Using HSE06 in the unnamed code, I calculate the band gap of one candidate at a time, looking among 12 crystals that contain sulfur for a value of 4.419 eV within 0.100 eV.

Known values of the mean atomic mass for the candidates:

```
candidate	mean atomic mass (u)
PbS (CsCl type)	120
MgS (NiAs type)	28
ZnS (wurtzite)	49
PbS (rock salt)	120
HfS2 (P4_2/nmc)	81
CdS (zinc blende)	72
Lu4SeS3 (Pm-3m)	109
Pb6Te3SeS2 (Pmmm)	147
MgCd3S4 (P-43m)	61
LuS (rock salt)	104
ZnS (rock salt)	49
KCu4S3 (P4/mmm)	49
```

For crystals that contain sulfur, earlier results show mean atomic mass and band gap mostly moving in opposite directions: a higher mean atomic mass usually means a smaller band gap. I pick candidates accordingly. First, Lu4SeS3: 0.000 eV. Too low. I pick MgS, with a lower mean atomic mass of 28 u, and get 4.473 eV. It matches the target of 4.419 eV, and I stop after two runs.